## The biaxial strain in the (001) plane at which AlN (zinc blende) attains a chosen mean nearest-neighbour distance

Here the question is at which biaxial strain in the (001) plane the mean nearest-neighbour distance of AlN (zinc blende) comes to 1.8906 Å (within 0.0009 Å). Calculations with PBEsol in VASP provide the answer. Runs are available at -1.6, -0.8, 0, +0.8 and +1.6 % and at no other settings.

The first run, at +0.8 %, gives 1.9000 Å. The value so far is too high. Since stretching a crystal usually moves its atoms apart, the next run moved to -0.8 %, which gave 1.8909 Å. That result lies within the tolerance, and no further runs were needed. The search took two runs in total.